**Finding the pressure that gives BaSe (rock salt) a target minimum direct gap**

To find the pressure that brings the minimum direct gap of BaSe (rock salt) to 3.204 eV (within 0.004 eV), I ran a series of G0W0@LDA calculations with ABINIT. Before these calculations, the structures had been relaxed with a different method, r2SCAN. You can't pick an arbitrary value here. Runs are possible only at 0, 0.5, 1 and 1.5 GPa.

The run at 0 GPa is the starting point, and it yields 3.284 eV.

Too high on the first try, and that try was already at one end of the range. So the remaining candidates all lie on one side, and the next run uses 0.5 GPa, giving 3.253 eV.

Drawing a straight line through the last two points puts the target near 1.29 GPa. The closest setting I can use is 1.5 GPa, and it gives 3.203 eV.

The result is within the tolerance around the target, which ends the search after three runs.